Using PBEsol+D3(BJ)+SOC in VASP 6.6.1, we searched for the pressure at which the mean nearest-neighbour distance of CaTe (rock salt) came to 3.06 Å, within 0.01 Å. Calculations could be done only for the settings 0, 2, 4, 6 and 8 GPa, and no values between or beyond these were available.

At 6 GPa, the first calculation gave 2.99 Å. At this point the value was too low. From physics, pressure usually brings the atoms closer together. Following this, 4 GPa was run next and gave 3.02 Å. From a straight line through the two most recent runs, the target lay at about 1.3 GPa. The next run was made at 2 GPa, the nearest available setting, and gave 3.06 Å. As this was close enough to 3.06 Å, the search was finished.

The runs were recorded in the table below in the same order as they were made.

| pressure (GPa) | mean nearest-neighbour distance (Å) |
|---|---|
| 6 | 2.99 |
| 4 | 3.02 |
| 2 | 3.06 |